The target was a band gap of 4.276 eV, within 0.002 eV, for HfO2 (P2_1/c), to be reached by choosing the thickness of a film with (001) faces. The calculations were done with PBE in GPAW 26.7.0. The calculations could be set up only at the following settings: 5.3, 7.9, 10.6 and 13.2 Å.

The first calculation was done at 5.3 Å and gave 4.281 eV.
Starting from an extreme setting gave a value that was too high. With every remaining setting on one side, 10.6 Å was tried next, and the result was 4.275 eV.
With 4.275 eV at 10.6 Å, the target was met and the search stopped after two runs.